Matching a desired minimum direct gap among crystals of space group Cmc2_1 that contain oxygen

The task is to pick out, among 9 crystals of space group Cmc2_1 that contain oxygen, one with a minimum direct gap of 4.1 eV, within 0.1 eV. Each candidate is calculated in turn with PBEsol in VASP 6.6.1. Before these calculations, the crystal structures had been relaxed with a different method, PBE. For every candidate, the mean atomic mass is known in advance and given in the following table.

| candidate | mean atomic mass (u) |
|---|---|
| MgZn2O3 | 33.8 |
| TaTlO4 | 74.9 |
| Li2SiO3 | 15.0 |
| Cu2SiO3 | 33.9 |
| Si2N2O | 20.0 |
| SiAs2O5 | 32.2 |
| SiSb2O5 | 44.0 |
| Na2SiO3 | 20.3 |
| Ge2N2O | 37.9 |

In earlier calculations on crystals of space group Cmc2_1 that contain oxygen, a higher mean atomic mass has mostly been accompanied by a smaller minimum direct gap, which gives the search a sensible direction.

The first candidate is MgZn2O3, and its minimum direct gap comes out at 1.4 eV. The value lies below the target. A lower mean atomic mass is needed, and Li2SiO3, with 15.0 u, gives 5.3 eV. A straight line through the last two results puts the target at a mean atomic mass of about 20.8 u. Of the crystals left, Na2SiO3 comes closest with 20.3 u, and it gives 4.0 eV. Na2SiO3 meets the target with 4.0 eV, after three runs.